Among 12 crystals that contain scandium, we look for one with an effective electron mass of 2.131 mₑ ± 0.030 mₑ. Candidates are calculated one by one with AM05 in VASP. The geometries come from a prior relaxation with PBEsol. Each candidate's band gap, as found in earlier calculations, is given in the table.

<table>
<tr><th>candidate</th><th>structure</th><th>band gap (eV)</th></tr>
<tr><td>Sc4InN5</td><td>I4/m</td><td>0.890</td></tr>
<tr><td>LuScSi2O7</td><td>C2</td><td>4.791</td></tr>
<tr><td>ScAl2N3</td><td>P3m1</td><td>2.963</td></tr>
<tr><td>Sc2Al2GaN5</td><td>Imm2</td><td>2.522</td></tr>
<tr><td>ScInSi2O7</td><td>C2/c</td><td>3.652</td></tr>
<tr><td>YSc2InN4</td><td>P2/m</td><td>0.689</td></tr>
<tr><td>KScSn2O6</td><td>P4/mmm</td><td>1.593</td></tr>
<tr><td>YScGaInN4</td><td>R3m</td><td>0.930</td></tr>
<tr><td>ScAl2GaInN5</td><td>Cm</td><td>2.139</td></tr>
<tr><td>ScAl2N3</td><td>P6_3mc</td><td>3.198</td></tr>
<tr><td>ScZnInO4</td><td>R3m</td><td>1.896</td></tr>
<tr><td>ScZnAlO4</td><td>R3m</td><td>2.581</td></tr>
</table>

Since earlier results for crystals that contain scandium mostly pair a larger band gap with a larger effective electron mass, the search is guided by the band gap.

1. YSc2InN4 is calculated first and gives 0.264 mₑ.
2. Too low, so next a crystal with a larger band gap: LuScSi2O7, at 4.791 eV. It gives 2.148 mₑ.

This matches the target of 2.131 mₑ, so this crystal is the one sought. The search ends after two runs.